To find a crystal among 10 films with (11-20) faces with an ionisation energy of 4.62 eV (within 0.06 eV), candidates were calculated one after another at the PBE level using the unnamed code.

The band gap of each candidate is known from earlier calculations and is listed in the following table.

| candidate | crystal structure | film | band gap (eV) |
|---|---|---|---|
| Zn2Hg3Te3Se2(11-20) | R3m | 4.5 Å | 1.5 |
| HgZnTe2(11-20) | R3m | 9.0 Å | 1.0 |
| MgZnSeS(11-20) | P3m1 | 8.1 Å | 2.6 |
| ZnCdSe2(11-20) | R3m | 8.4 Å | 1.5 |
| CaTiTeO2(11-20) | P3m1 | 7.3 Å | 0.8 |
| AlGaIn2N4(11-20) | P3m1 | 6.7 Å | 1.0 |
| Si3Ge2SnC2(11-20) | P3m1 | 3.6 Å | 0.7 |
| Cd3TeS2(11-20) | P-3m1 | 4.0 Å | 2.0 |
| GeTe(11-20) | R3m | 4.2 Å | 0.6 |
| CdSe(11-20) | NiAs type | 4.1 Å | 1.3 |

In earlier results for films with (11-20) faces, crystals with a larger band gap mostly had a higher ionisation energy as well, which guides the selection here. We began with CdSe(11-20), whose ionisation energy comes out as 6.03 eV. With the result above the target, we turned to GeTe(11-20), whose band gap of 0.6 eV is smaller, and found 4.61 eV. This crystal is therefore the one that was looked for, and the search ends after two runs.